Search among crystals that contain chlorine for a given density

Target: a density of 4.5 g/cm³, within 0.1 g/cm³, among 11 crystals that contain chlorine. Each candidate is calculated in turn with MS2 in VASP 6.6.1. For guidance, the already known mean atomic mass of every candidate is tabulated below.

```
candidate    structure  mean atomic mass (u)
MnGaSe2Cl         P2/m                  63.6
SrCl2         fluorite                  52.8
Rb2CdCl4        I4/mmm                  60.7
Ag4Br3Cl         Pm-3m                  88.3
KAs4ClO6        P6/mmm                  39.2
Ca6As3BrCl2       P31m                  51.3
ScCl3        ReO3 type                  37.8
NaCl         rock salt                  29.2
Ca2AsCl           P3m1                  47.6
La2Br3Cl3          P-6                  78.0
CsSnBrCl2       P4/mmm                  80.5
```

Among crystals that contain chlorine, a higher mean atomic mass has mostly gone with a higher density in earlier results. The choice is guided by this.

1. The first candidate is NaCl, with a density of 2.3 g/cm³.
2. The result is too low, so a crystal with a higher mean atomic mass is taken next: MnGaSe2Cl, with 63.6 u. It gives 4.6 g/cm³.

The crystal sought has been found.